Searching among crystals that contain lutetium for a given elastic constant C12

The search looks among 16 crystals that contain lutetium for one with an elastic constant C12 of 188.70 GPa, to within 6.00 GPa. Candidates are calculated one after the other with PBEsol in VASP.

Earlier calculations provide the mean nearest-neighbour distance for all candidates, shown in the table.

| candidate | mean nearest-neighbour distance (Å) |
|---|---|
| LuMgNO (P4/mmm) | 2.230 |
| LuYScAlO6 (R3) | 2.009 |
| LuAlIn2 (P4/mmm) | 3.107 |
| LuTlSe2 (R-3m) | 2.911 |
| LuCd (CsCl type) | 3.128 |
| LuScO3 (P3m1) | 2.137 |
| LuCo3B2 (P6/mmm) | 2.182 |
| LuGaO3 (R3c) | 1.982 |
| LuGaO3 (cubic perovskite) | 2.044 |
| LuCdSn (half-Heusler) | 2.924 |
| LaLuO3 (P6_3/mmc) | 2.214 |
| LuPO3 (R-3c) | 1.814 |
| LuTe (rock salt) | 2.976 |
| Lu2InN3 (P-3m1) | 2.338 |
| Lu3InN (Pm-3m) | 2.500 |
| LuRu2Si2 (I4/mmm) | 2.504 |

Earlier results for crystals that contain lutetium show that those with a larger mean nearest-neighbour distance mostly have a lower elastic constant C12. This guides the choice of the next candidate.

Starting with LuCo3B2, the elastic constant C12 comes out at 108.83 GPa. The result is below the target. The next candidate, LuGaO3 (R3c), has a smaller mean nearest-neighbour distance of 1.982 Å and gives 167.11 GPa. Joining the last two results with a straight line points to a mean nearest-neighbour distance of roughly 1.908 Å. Of those left, LuPO3, at 1.814 Å, is nearest. It gives 192.07 GPa. With this result the target is met, and the search among the crystals is complete.